We want to find the share of Sb replaced by As at which ZrTiAl2Sb2 (F222) has a lattice parameter b of 9.266 Å, within 0.007 Å. To find it, we use calculations with r2SCAN, carried out in VASP. Calculations are available only at the following settings: 0, 8.33, 12.5 and 25 %.

We start at 12.5 % and obtain 9.195 Å. The value is too low. Since one run cannot tell us in which direction to move, we try a second setting, 25 %, and obtain 9.131 Å. The direction was wrong, so we go the other way, to 0 %. The result is 9.265 Å. With this, the target of 9.266 Å is met within the tolerance, and the search is complete.

The following table gathers every run from this section, in the order in which it was performed.

```
share replaced (%)  b (Å)
12.5                9.195
25                  9.131
0                   9.265
```